Crystals of three elements: locating a crystal by its minimum direct gap

Calculations with AM05 in ABINIT, done one candidate at a time, were used to find which of 13 crystals of three elements has a minimum direct gap of 3.04 eV, within 0.20 eV. Geometries come from an earlier relaxation with PBEsol. The table lists the candidates and their mean atomic mass, which is known in advance.

```
candidate,structure,mean atomic mass (u)
Si3CO8,C2/m,18.69
Ca3WO6,R-3,40.01
MgBe2N2,P-3m1,14.07
AlIn3N4,P3m1,53.43
Al2AsP,R3m,39.96
RbNbO3,Amm2,45.27
AlInAs2,R3m,72.91
LiBeSb,P4/nmm,45.90
B4AsP3,I-42m,26.39
Mg2SiO4,Pnma,20.10
SrTiO3,cubic perovskite,36.70
Al6AsP5,P3m1,32.64
CsAuTe,Pmma,152.49
```

Among crystals of three elements, a higher mean atomic mass has mostly gone with a smaller minimum direct gap in earlier results, so the search uses that.

Starting with AlIn3N4, the minimum direct gap comes out as 0.30 eV. The result is too low. MgBe2N2, whose mean atomic mass is 14.07 u and so lower, gives 5.08 eV. A linear estimate through the last two runs gives about 30.87 u in mean atomic mass. The closest candidate not yet run is Al6AsP5, at 32.64 u. It gives 2.18 eV. Linear estimate from the last two points: mean atomic mass about 27.13 u. Nearest candidate left: B4AsP3 at 26.39 u. Result: 1.27 eV. Contrary to the rule of thumb, B4AsP3 lands further from the target, so more than mean atomic mass matters. Since the value is too low, a lower mean atomic mass is needed. Si3CO8, with 18.69 u, gives 3.09 eV. This crystal meets the target within the tolerance. Total: five runs.